Locating a chosen elastic constant C33 among crystals of space group P-6m2

Among 11 crystals of space group P-6m2, we seek one with an elastic constant C33 of 51 GPa within 1 GPa. The calculations use rev-vdW-DF2 as implemented in VASP, one candidate at a time. For each candidate, the formation energy is known from previous calculations. These values are shown below.

```
candidate  formation energy (eV/atom)
WSnSe4                        −0.2118
WMoO4                         −2.0744
WMoSe4                        −0.6168
GePbC2                         1.6237
AlP                           −0.1862
GaP                            0.0408
CrWSe4                        −0.5122
WMoTe4                        −0.1545
TaWTe4                        −0.1629
NbWTe4                        −0.2365
SiPbC2                         1.5607
```

The choice of candidates follows a trend in earlier results for crystals of space group P-6m2. There, a higher formation energy mostly comes with a lower elastic constant C33.

CrWSe4 is calculated first. The result is 48 GPa.

This falls short of the target. The next candidate has a lower formation energy. We choose WMoSe4, with −0.6168 eV/atom, which yields 50 GPa.

The target is met by WMoSe4, with 50 GPa. The search used two runs in total.